For Zn5CdSe6 (P3m1), the share of Zn replaced by Mg is changed until the mean nearest-neighbour distance is 2.456 Å, within 0.006 Å. All runs are done with r2SCAN+D4 in the unnamed plane-wave code. Only the values 0, 20, 60, 80 and 100 % can be sampled in the calculations.

A first run at 100 % yields 2.575 Å. Run one used the outermost setting, and the value came out too high. The remaining settings are all on one side. The search moved to 60 %. This run gave 2.513 Å. A straight line through the last two runs reaches the target at about 23 %. The nearest available setting is 20 %, which gives 2.478 Å. The value moved toward the target but did not reach it. The next run goes further, to 0 %. It gives 2.459 Å. The value is within the tolerance. No further runs are needed. The search took four runs.